The task was to find the pressure at which the mean nearest-neighbour distance of Zr2Nb3C2N3 (R3m) reached 2.211 Å, within 0.001 Å. This was answered with calculations using PBEsol in VASP. Only the settings 0, 3, 6 and 12 GPa were accessible to the calculations.

Starting at 0 GPa, the calculation returned 2.224 Å. Because pressure usually brings the atoms closer together, a value that was too high pointed towards 6 GPa. The run at 6 GPa gave 2.211 Å. That result was close enough to 2.211 Å, so the search stopped after two runs.